### Search among crystals of three elements for a given Young's modulus

11 crystals of three elements. Looking for a Young's modulus of 265 GPa (within 9 GPa). One calculation per candidate, PET-OMAD-S in UPET 0.3.1. Known from earlier runs: the mean nearest-neighbour distance of each candidate. See the table.

| candidate | structure | mean nearest-neighbour distance (Å) |
|---|---|---|
| MgPdBi | half-Heusler | 2.78 |
| GeBiTe2 | R-3m | 3.01 |
| Ba3MgS4 | Pm-3m | 3.08 |
| CdGeAs2 | Aem2 | 2.46 |
| HfWO4 | P-1 | 2.04 |
| Co3PtSi4 | R3 | 2.34 |
| ZrWN | P4/nmm | 2.22 |
| Y3MgTl2 | P-3m1 | 3.14 |
| Cu3PS4 | I-42m | 2.16 |
| Sc3Ga2N5 | C2/m | 2.15 |
| TaNbW12 | Cmmm | 2.73 |

Among crystals of three elements, earlier results link a larger mean nearest-neighbour distance to a lower Young's modulus in most cases. The choice follows this.

Began with Co3PtSi4, which gives 221 GPa.

Under target, so smaller mean nearest-neighbour distance next. Candidate Cu3PS4, mean nearest-neighbour distance 2.16 Å. Result: 91 GPa.

Wrong direction with Cu3PS4, despite its mean nearest-neighbour distance. Keep searching. Under target, so smaller mean nearest-neighbour distance next. Candidate HfWO4, mean nearest-neighbour distance 2.04 Å. Result: 264 GPa.

This crystal is the one we wanted. Search done after three runs.